Which of 11 crystals with the hcp structure has a maximum zone-centre phonon frequency without LO shift of 93 cm⁻¹, within 6 cm⁻¹? We calculated the maximum zone-centre phonon frequency without LO shift one candidate at a time with PBE in VASP.

The table below lists the mean nearest-neighbour distance of each candidate, as known from earlier calculations.

| candidate | mean nearest-neighbour distance (Å) |
|---|---|
| Nb | 2.864 |
| Y | 3.536 |
| Cs | 5.460 |
| Sr | 4.249 |
| Lu | 3.402 |
| Sm | 3.771 |
| W | 2.778 |
| Pd | 2.770 |
| Rh | 2.698 |
| Co | 2.475 |
| Ti | 2.873 |

For crystals with the hcp structure, earlier results show a lower maximum zone-centre phonon frequency without LO shift mostly where the mean nearest-neighbour distance is larger, so this trend guides the search. The first candidate is Y, whose maximum zone-centre phonon frequency without LO shift comes out as 152 cm⁻¹. The value is above the target, and the next candidate therefore has a larger mean nearest-neighbour distance. For Sr, with 4.249 Å, the result is 90 cm⁻¹. That is close enough to the target, 93 cm⁻¹, and the search ends with this crystal after two runs.